The question is which of 11 crystals of two elements has a minimum direct gap of 2.324 eV, within 0.200 eV. The minimum direct gap was calculated for one candidate at a time, with PBE+SOC in Elk 10.4.9. Structural relaxation was carried out separately, with r2SCAN, prior to these calculations.

The candidates and their known mean atomic masses are as follows.

```
candidate    structure  mean atomic mass (u)
LiCl         rock salt                    21
KF           rock salt                    29
InCl         rock salt                    75
BN         zinc blende                    12
CsBr         CsCl type                   106
RbCl         rock salt                    60
RbBr         rock salt                    83
RbI          rock salt                   106
NaCl         rock salt                    29
TlCl         rock salt                   120
CsI          CsCl type                   130
```

Among crystals of two elements, a higher mean atomic mass has generally gone together with a smaller minimum direct gap in earlier results. The selection here is guided accordingly.

Starting with RbCl, the result is 4.915 eV. Since the result is above the target, I chose a crystal with a higher mean atomic mass, namely TlCl (120 u), which gave 2.327 eV. The result agrees with 2.324 eV, which identifies this crystal as the one sought.